Which of 12 crystals of four elements has a formation energy of -1.1521 eV/atom, within 0.0800 eV/atom? The formation energy is calculated with MACE-MPA-0 in MACE, one candidate at a time.

Earlier calculations provide the mean nearest-neighbour distance of every candidate, listed below.

\begin{tabular}{lr}
\hline
candidate & mean nearest-neighbour distance (Å) \\
\hline
LiZn3SbO6 (R-3c) & 2.0057 \\
RbNa2BO3 (Pmmn) & 1.8870 \\
Zr2TiNbSi4 (Pmm2) & 2.6307 \\
Mg2ZnHgO4 (Amm2) & 2.0119 \\
LaBiTeO2 (I4mm) & 2.5843 \\
NaGa2AgSe4 (I-4) & 2.5280 \\
Ba2AlOsO6 (Fm-3m) & 2.1542 \\
Ti3VSi2Ge2 (Pmmm) & 2.5765 \\
CsGaSeO (Pmm2) & 2.3234 \\
MgAg2SiS4 (I-4) & 2.2982 \\
ZrHfSn2O8 (Pmm2) & 1.9964 \\
Ti2TaCo8W (P3m1) & 2.4753 \\
\hline
\end{tabular}

In earlier results for crystals of four elements, the formation energy is mostly higher where the mean nearest-neighbour distance is larger. Candidates are chosen accordingly. First candidate: ZrHfSn2O8, giving -2.5416 eV/atom. Too low. Next is NaGa2AgSe4, whose mean nearest-neighbour distance is larger at 2.5280 Å, giving -0.6611 eV/atom. A straight line through the last two results puts the target at a mean nearest-neighbour distance of about 2.3892 Å. Of those left, CsGaSeO comes nearest (2.3234 Å) and gives -1.1508 eV/atom. This crystal meets the target -1.1521 eV/atom within the tolerance and ends the search after three runs.